# Band gap across crystals of four elements: search for a target value

This search looks for a crystal with a band gap of 0.520 eV, within 0.070 eV, among 15 crystals of four elements. Each candidate in turn gets a WC calculation in Elk 10.4.9. Before these calculations, we relax all crystal structures with PBEsol. Below, each candidate appears with its known mean atomic mass.

| candidate | mean atomic mass (u) |
|---|---|
| CdHgSeS (P3m1) | 106 |
| MgZnSeS (R3m) | 50 |
| AlGaInSb3 (P3m1) | 96 |
| ScAl2InN4 (P4mm) | 34 |
| ZnHgSeS (P3m1) | 94 |
| TiNiPtRu (P4mm) | 101 |
| Al2In2Sb3As (Cmm2) | 90 |
| NbAlCoRh (P4mm) | 70 |
| LaAgNCl (R3m) | 74 |
| Al2GaInP4 (P3m1) | 45 |
| Zn4CoCu2Au (Pmmm) | 81 |
| Ba2TiSnO6 (Fm-3m) | 54 |
| Nb4CNO2 (R-3m) | 54 |
| BaCaLi2As2 (P-3m1) | 57 |
| LiGaInPt (F-43m) | 97 |

For crystals of four elements, earlier results indicate that the mean atomic mass and the band gap mostly move in opposite directions. The search therefore picks candidates by their mean atomic mass.

We start with NbAlCoRh, which gives 0.000 eV. To bring the result up toward the target, we choose a lower mean atomic mass: BaCaLi2As2 with 57 u, giving 0.511 eV. This crystal matches the target of 0.520 eV, so no further candidate is needed.